The task is to find the pressure at which FeNi (P4/mmm) has a lattice parameter c of 3.54 Å, to within 0.01 Å. The calculations use PBE in Quantum ESPRESSO 7.5. Only the settings 0, 5, 10 and 20 GPa are available for runs.

Starting at 0 GPa gives 3.59 Å. So far the result is too high. We know that pressure usually shortens the lattice parameters. This points to 5 GPa as the next setting, which gives 3.56 Å.

From the last two runs, a linear estimate gives roughly 8.3 GPa. The nearest setting is 10 GPa, with a result of 3.54 Å. The result lies within the tolerance, and the target of 3.54 Å is met after three runs.

The following table summarizes every run in the order in which it was performed.

```
pressure (GPa)  c (Å)
0                3.59
5                3.56
10               3.54
```